# Finding a crystal with a given effective electron mass among crystals that contain cadmium

Task: find which of 11 crystals that contain cadmium had an effective electron mass of 0.05 mₑ, within 0.01 mₑ. The effective electron mass was calculated with WC in GPAW 26.7.0, one candidate at a time.

Known from previous calculations, the minimum direct gap of the candidates was as follows.

| candidate | structure | minimum direct gap (eV) |
|---|---|---|
| BeCd2HgS4 | Pmm2 | 0.9 |
| CdCu2SiSe4 | I-42m | 0.3 |
| MgZnCdS3 | P3m1 | 1.6 |
| MgZnCdSe3 | P3m1 | 0.9 |
| Al2CdS4 | spinel | 2.5 |
| BeCdSi2As4 | I-4 | 1.1 |
| CdCl2 | rutile | 2.5 |
| Zn3CdSe3S | R3m | 1.1 |
| BeCd2HgTe4 | Pmm2 | 0.6 |
| MgCd2S3 | P3m1 | 1.5 |
| MgCd2Te3 | P3m1 | 1.0 |

Earlier results for crystals that contain cadmium showed that those with a larger minimum direct gap mostly had a larger effective electron mass. This guided the choice of candidates.

First candidate: BeCd2HgTe4. Its effective electron mass came out as 0.07 mₑ. Result too high. Moved to a smaller minimum direct gap with CdCu2SiSe4 (0.3 eV): 0.05 mₑ. The value fell within the tolerance, so the search ended with this crystal.